# Tuning the density of InN (wurtzite) by biaxial strain in the (0001) plane

We ask at which biaxial strain in the (0001) plane the density of InN (wurtzite) reaches 6.794 g/cm³, within 0.020 g/cm³, and answer with PBEsol calculations in VASP 6.6.1. Runs are available at 0, +1.5, +3 and +4.5 % and at no other setting.

The search begins at +3 %, which gives 6.670 g/cm³. It is known that stretching a crystal usually lowers its density. As the present result is too low, the search continues with 0 % and finds 6.901 g/cm³. The linear estimate from the last two runs points to about +1.4 %, so we run at +1.5 %, the closest available setting. It yields 6.781 g/cm³. The value is close enough to the target, so the search concludes after three runs.